Which uniaxial strain along z gives ZnO (wurtzite) a volume per atom of 11.60 Å³? The tolerance is 0.02 Å³. Runs with LDA in the unnamed plane-wave code settle this. Each run must use one of the settings 0, +0.6, +1.2, +1.8, +2.4 and +3 %.

Starting at +1.2 % gives a value of 11.47 Å³. The value so far is too low. It is known that stretching a crystal usually gives it more volume. The next setting is chosen on the side this points to. That setting is +3 %. It gives 11.67 Å³. A linear estimate from the last two runs puts the target near +2.37 %. The run is made at +2.4 %, the closest setting. The result is 11.60 Å³. This lies within the tolerance, and the search ends.